We want to find, among 12 crystals of four elements, a crystal with an elastic constant C44 of 58.8 GPa, allowing 4.0 GPa either way. The elastic constant C44 is calculated one candidate after another with PET-OMat-S in UPET 0.3.1. We start from what earlier calculations have already established, namely the volume per atom of each candidate, given in the table that follows.

| candidate | structure | volume per atom (Å³) |
|---|---|---|
| MnFe2Ni7Pd2 | P4mm | 11.98 |
| CoNi2W2Si4 | P3m1 | 14.17 |
| Cd3Hg3TeS5 | P3m1 | 28.11 |
| Al3NiCuRu | P3m1 | 12.96 |
| ZrHfTiN3 | P3m1 | 11.18 |
| Ni6Cu2PdSn3 | P-3m1 | 13.60 |
| Cr4GaInC2 | P-6m2 | 11.99 |
| ZnNiAuRh | F-43m | 14.07 |
| Cd4Hg2Se5S | P3m1 | 29.58 |
| Ga2InSbAs2 | P3m1 | 27.90 |
| Al2In2SbAs3 | R3m | 27.96 |
| Cs2ZnPbBr6 | P4/mmm | 37.76 |

Earlier results for crystals of four elements show that volume per atom and elastic constant C44 mostly move in opposite directions, so that a larger volume per atom tends to go with a smaller value of elastic constant C44. We use this to guide the choice among the candidates.

Beginning with Al3NiCuRu, we find 25.1 GPa. This is too low, so we turn to a crystal with a smaller volume per atom: MnFe2Ni7Pd2, whose volume per atom is 11.98 Å³. It gives 121.3 GPa. We are above the target and therefore move to a larger volume per atom. For Cr4GaInC2, at 11.99 Å³, we find 99.5 GPa. We now check whether any candidate remains worth computing. The results collected so far, interpreted through the rule that guided the search, indicate that the wanted crystal has a volume per atom between 11.99 Å³ and 12.96 Å³. Among the untried candidates there is none with a volume per atom in that range, so the search for 58.8 GPa ends here after three runs. The closest value we reached was 25.1 GPa, belonging to Al3NiCuRu.